Which pressure gives CO2 (Pnma) a lattice parameter c of 3.51 Å, within 0.02 Å? Calculations with HSE06+D3 in VASP settle this. The workflow accepts only 0, 1, 2, 3 and 4 GPa as settings, so the answer has to come from this list.

Our first run uses 0 GPa and returns 3.78 Å.

So far the result is too high. We know that pressure usually shortens the lattice parameters, so the next run uses 2 GPa and gives 3.57 Å.

Fitting a straight line to the last two runs puts the target near 2.6 GPa. We take 3 GPa, the closest setting, which yields 3.51 Å.

This meets the target of 3.51 Å within the tolerance, which ends the search after three runs.